At which thickness of a film with (010) faces does the band gap of ZnCdHgTe3 (Imm2) come to 0.9 eV, within 0.1 eV? This is answered with calculations in GPAW, using PBE. Runs can be carried out at 4.6, 6.9, 9.2 and 11.4 Å and at no other settings.

A first calculation at 6.9 Å yields 1.2 eV. The first value lies above the target. One run cannot tell which way to move. A second run at 11.4 Å gives 0.9 eV. This is within the tolerance of the target. The search stops here.